# Which pressure gives BN (zinc blende) the wanted Debye temperature

At what pressure does the Debye temperature of BN (zinc blende) reach 1922.9 K, within 1.0 K? Calculations with PBEsol in Quantum ESPRESSO 7.5 answer this. Only 0, 2, 4 and 6 GPa can be used as settings.

Starting at 0 GPa gives a value of 1901.4 K. The search began at the end of the range. That first value was too low. So the remaining settings all lie on one side. Next comes 4 GPa, which gives 1916.3 K. A linear estimate from the last two runs puts the target near 5.8 GPa. The run is made at 6 GPa, the closest available setting. The result is 1923.4 K. This is within the tolerance of the target. The search ends.